The question here is the strain along [110] under uniaxial stress at which Mn2As (P4/nmm) attains a transverse strain of −0.48 %, within 0.05 %, and it is answered by calculations with PBEsol in VASP. Runs could be performed at -2.4, -1.2, +1.2 and +2.4 % and at no other settings.

Starting at −1.2 %, the value obtained is 0.25 %.

The value so far was too high. Since a crystal that is stretched in one direction usually shrinks across it, the next run moved to +1.2 %, which gave −0.25 %.

Drawing a straight line through the last two results puts the target near +2.3 %, so the next run is at +2.4 %, the closest setting available. It gives −0.50 %.

Since this is within the tolerance of the target value, the search was complete after three runs.